The question is which of 17 crystals of space group P4/mmm that contain rhodium reaches a formation energy of -0.69 eV/atom, give or take 0.05 eV/atom. Each candidate gets its own r2SCAN calculation in the unnamed plane-wave code.

The table below gives the mean atomic mass for all candidates, known in advance.

```json
[
  {"candidate": "Al3NiRh2", "mean atomic mass (u)": 58},
  {"candidate": "Ta2Al5Rh", "mean atomic mass (u)": 75},
  {"candidate": "TaRhRu2", "mean atomic mass (u)": 122},
  {"candidate": "TiAl2Rh", "mean atomic mass (u)": 51},
  {"candidate": "NbAl5Rh4", "mean atomic mass (u)": 64},
  {"candidate": "RhW", "mean atomic mass (u)": 143},
  {"candidate": "Pt5Rh", "mean atomic mass (u)": 180},
  {"candidate": "NbNi2Rh", "mean atomic mass (u)": 78},
  {"candidate": "Al2CuRh3", "mean atomic mass (u)": 71},
  {"candidate": "GaRh5P", "mean atomic mass (u)": 88},
  {"candidate": "AgRh3", "mean atomic mass (u)": 104},
  {"candidate": "Al3Rh2Ru", "mean atomic mass (u)": 65},
  {"candidate": "TaAl5Rh4", "mean atomic mass (u)": 73},
  {"candidate": "Ti3Rh2Mo", "mean atomic mass (u)": 74},
  {"candidate": "NbCo2Rh", "mean atomic mass (u)": 78},
  {"candidate": "PtRhIr2", "mean atomic mass (u)": 171},
  {"candidate": "Cu2AgRh", "mean atomic mass (u)": 84}
]
```

Looking at earlier results for crystals of space group P4/mmm that contain rhodium, we see that a higher mean atomic mass usually comes with a higher formation energy. That tells us where to look.

Our first calculation is for Al2CuRh3, and it gives -0.79 eV/atom. This is too low. A crystal with a higher mean atomic mass is next. This is NbNi2Rh, with a mean atomic mass of 78 u. It gives -0.37 eV/atom. Too high. Next is TaAl5Rh4, whose mean atomic mass is lower at 73 u, and it gives -0.99 eV/atom. Too low. Next is Ta2Al5Rh, whose mean atomic mass is higher at 75 u, and it gives -0.30 eV/atom. The value being too high, the search turns to Ti3Rh2Mo, which has a lower mean atomic mass (74 u). Its calculated value is -0.65 eV/atom. That matches the target of -0.69 eV/atom within the tolerance, so this crystal is the one we wanted.